## The minimum direct gap of MgO (P6_3/mmc) as a function of biaxial strain in the (11-20) plane

At which biaxial strain in the (11-20) plane does the minimum direct gap of MgO (P6_3/mmc) reach 3.385 eV, within 0.007 eV? We answer this with PBE calculations in FLEUR MaX-R8.1. The calculations can be set up for the following settings and no others: -2.4, -1.6, -0.8 and 0 %.

The search begins at 0 %, with a result of 3.293 eV. The first result, taken at an end of the range, was too low. This leaves only one direction open. Running with -1.6 % gives 3.386 eV.

The result lies within the tolerance, and the target of 3.385 eV is met after two runs. For exactly 3.385 eV, interpolation between the runs gives a setting of about -1.583 %.